The task is to find, among 8 crystals of space group P4/nmm, one with a longitudinal speed of sound of 7.099 km/s within 0.080 km/s. The longitudinal speed of sound is calculated with rigid-ion Morse in LAMMPS 22 Jul 2025, candidate by candidate. For guidance, the table gives the mean atomic mass of every candidate, already known.

| candidate | mean atomic mass (u) |
|---|---|
| BaSrTiSnO6 | 48.75 |
| SrCaO2 | 39.92 |
| BaSrZrTiO6 | 46.00 |
| Mg3SiO5 | 20.11 |
| MgZnO2 | 30.42 |
| Li2ZrSiO5 | 23.69 |
| MgZn2SiO5 | 29.24 |
| BaSrZrSnO6 | 53.09 |

Earlier results for crystals of space group P4/nmm show that those with a higher mean atomic mass mostly have a lower longitudinal speed of sound. This guides the choice. We start with BaSrTiSnO6. Its longitudinal speed of sound comes out as 6.713 km/s. Since the value is too low, we pick BaSrZrTiO6, whose mean atomic mass is lower at 46.00 u. The result is 7.142 km/s. This is the crystal that was looked for, and the search ends.